Determination of the share of Si replaced by Sn at which SiO2 (P6_3/mmc) attains a prescribed lattice parameter c

The task is to find the share of Si replaced by Sn at which the lattice parameter c of SiO2 (P6_3/mmc) reaches 8.56 Å, within 0.08 Å. This is answered by calculations with MS2 in VASP. Calculations can be carried out only at the following settings: 0, 25, 50, 75 and 100 %.

The first run, at 50 %, gives 9.36 Å. The value is too high, but the direction in which to move is not yet known. A second run is therefore made at 25 %, giving 9.14 Å. The change was in the right direction but too small. Moving further, to 0 %, gives 8.54 Å. The target is thus met within the tolerance, and the search concludes after three runs.